Among 11 crystals of four elements, I searched for an effective electron mass of 0.45 mₑ within 0.04 mₑ, running PBEsol in VASP for one candidate at a time. The minimum direct gap of each candidate is known from earlier calculations:

| candidate | structure | minimum direct gap (eV) |
|---|---|---|
| ScGa2BN4 | Pm | 2.520 |
| ZnAg2SiS4 | Pmn2_1 | 1.343 |
| ZnSiSbAs | I2_12_12_1 | 0.295 |
| YScInN3 | I4mm | 0.574 |
| AlGa3Ag4Se8 | C2 | 0.420 |
| ZnSnSeS | P3m1 | 0.661 |
| SrSn2PbO6 | I-42m | 2.002 |
| ScGaIn2N4 | C2/m | 1.270 |
| CdPbSe2O6 | Pm | 3.044 |
| Ba2H3NO6 | P-62m | 2.558 |
| BaCa2AsP | P4mm | 1.812 |

In crystals of four elements, the minimum direct gap and effective electron mass have mostly moved together in earlier results: a larger minimum direct gap, a larger effective electron mass. That is used to pick the next candidate.

The calculated effective electron mass of ScGaIn2N4, the first candidate, is 0.13 mₑ. Too low. Moving to a larger minimum direct gap, I ran BaCa2AsP (minimum direct gap 1.812 eV) and got 0.32 mₑ. Fitting a line through the last two results gives a minimum direct gap of roughly 2.183 eV. Of the remaining crystals, SrSn2PbO6 comes closest with 2.002 eV, and gives 0.43 mₑ. That is close enough to 0.45 mₑ to be within the tolerance, so this crystal is the one sought.